Which of 10 crystals that contain tin reaches a band gap of 2.602 eV, within 0.100 eV? We answer this with G0W0@PBEsol in VASP, calculating one candidate at a time. All structures use geometries that PBE relaxed beforehand. Each candidate comes with a known mean atomic mass, listed below.

| candidate | mean atomic mass (u) |
|---|---|
| SnO2 (P4_2/mnm) | 50.24 |
| GeSnO4 (P2_1/c) | 42.56 |
| ZrTiSn2O6 (P4mm) | 47.25 |
| SnPbO3 (R32) | 74.78 |
| TiSnPb2O6 (Pmm2) | 67.70 |
| SnC (wurtzite) | 65.36 |
| Si2GeSnO8 (P2/m) | 31.29 |
| Zn2SiSnO6 (R3) | 37.35 |
| ZrTiSiSnO8 (P-1) | 34.49 |
| SnSiO4 (F-43m) | 35.13 |

Among crystals that contain tin, a higher mean atomic mass mostly goes with a smaller band gap, according to earlier results. The search uses this to pick candidates.

For GeSnO4, the first candidate, the calculation yields 1.333 eV. Since the value is too low, we move to a lower mean atomic mass and calculate Si2GeSnO8 (31.29 u), which yields 4.226 eV. A linear estimate through the last two results gives a mean atomic mass of about 37.62 u for the target. Zn2SiSnO6, at 37.35 u, comes closest among those left and yields 3.488 eV. After three runs, the search stops with no crystal found. The results and the search rule place the mean atomic mass of the wanted crystal between 37.35 u and 42.56 u. No untried candidate lies in this interval. The nearest value comes from Zn2SiSnO6, with 3.488 eV.